Problem: at which biaxial strain in the (100) plane does the volume per atom of ZrTi3O8 (Cm) reach 12.864 Å³, within 0.010 Å³? I answer this with r2SCAN+D3(BJ)-ATM calculations in the unnamed code. For the calculations, I am limited to 0, +0.8, +1.6 and +2.4 %.

My first calculation is at 0 %, and the result is 12.566 Å³. With the value too low, I use the fact that stretching a crystal usually gives it more volume and pick +0.8 % next. This gives 12.665 Å³. From the last two points, a straight line gives roughly +2.41 %. The closest setting I can use is +2.4 %, and it gives 12.861 Å³. I am now within the tolerance of the target and stop after three runs.

I collect all of these runs in the following table, in the order in which I made them.

| strain (%) | volume per atom (Å³) |
|---|---|
| 0 | 12.566 |
| 0.8 | 12.665 |
| 2.4 | 12.861 |